# The mean nearest-neighbour distance of YBi (rock salt) as a function of share of Bi replaced by Sb

We search for the share of Bi replaced by Sb that brings the mean nearest-neighbour distance of YBi (rock salt) to 3.169 Å within 0.003 Å, using MACE-MPA-0 in MACE. Runs are available at 0, 25, 50, 75 and 100 % and at no other setting.

The first run, at 75 %, gives 3.126 Å. The value lies below the target. With only one run, the direction is unclear, so a second run at 50 % follows and gives 3.141 Å.

Drawing a straight line through the last two results places the target near 3 %. We take 0 %, the nearest setting we can use, and obtain 3.175 Å. Because 0 % and 50 % give values on either side of the target, we calculate at 25 %, between them. It gives 3.158 Å. Settings 0 % and 25 % are neighbours, and their results enclose the target of 3.169 Å. Neither result lies within the tolerance, so the search stops without a match. The nearest result belongs to 0 % (3.175 Å), and a straight line between the two reaches 3.169 Å at roughly 9 %.